NaCl (rock salt): finding the pressure that gives a chosen width of the top valence band

The task is to find the pressure that gives NaCl (rock salt) a width of the top valence band of 0.74 eV, to within 0.02 eV. The width of the top valence band is calculated with PBEsol in the unnamed code. The settings open to calculation are -2, -1, 0, 3, 7, 15, 30, 50, 75 and 100 GPa.

The first run, at 0 GPa, gives 0.80 eV. The first result is too high. A second run at −1 GPa is needed to see the trend, and it gives 0.74 eV. At −1 GPa, the value of 0.74 eV lies within the tolerance. The search ends after two runs.